The question is what share of Zn replaced by Mg brings the band gap of Zn3CdSe4 (P-43m) to 1.6 eV, give or take 0.1 eV. It is settled by WC calculations in SIESTA. No setting other than 0, 33.3, 66.7 and 100 % can be run.

First run at 0 %: the result is 1.1 eV. 33.3 % comes next and gives 1.3 eV. The opening run, made at the end of the range, came out too low, which left only one direction to search. Closer, but not there yet. Going on to 100 % gives 2.0 eV. On a linear estimate the target lies at about 62 %. The nearest setting that can be used is 66.7 %. It gives 1.6 eV. The result is within the tolerance. The search is complete after four runs.

The runs so far, listed in the order in which they were carried out.

<table>
<tr><th>share replaced (%)</th><th>band gap (eV)</th></tr>
<tr><td>0</td><td>1.1</td></tr>
<tr><td>33.3</td><td>1.3</td></tr>
<tr><td>100</td><td>2.0</td></tr>
<tr><td>66.7</td><td>1.6</td></tr>
</table>